# Which value of the share of Si replaced by Sn gives Si5Ge4C (Imm2) the wanted mean nearest-neighbour distance

The aim was a mean nearest-neighbour distance of 2.1973 Å for Si5Ge4C (Imm2), within 0.0100 Å, by varying the share of Si replaced by Sn. Calculations used PBEsol in the unnamed plane-wave code. Only 0, 40, 60, 80 and 100 % are available as settings for the runs.

The first run, at 100 %, gives 2.4689 Å. Since the first run used an extreme setting and came out too high, the search could only continue in one direction. 60 % was next and gave 2.2868 Å. From a straight line through the last two results, the target lies at about 40 %. At 40 %, the closest setting, the value is 2.2677 Å. We went further in the same direction, to 0 %. This gives 2.2005 Å. The result is close enough to 2.1973 Å, so no further runs were needed.

The table summarizes the runs described above in chronological order.

| share replaced (%) | mean nearest-neighbour distance (Å) |
|---|---|
| 100 | 2.4689 |
| 60 | 2.2868 |
| 40 | 2.2677 |
| 0 | 2.2005 |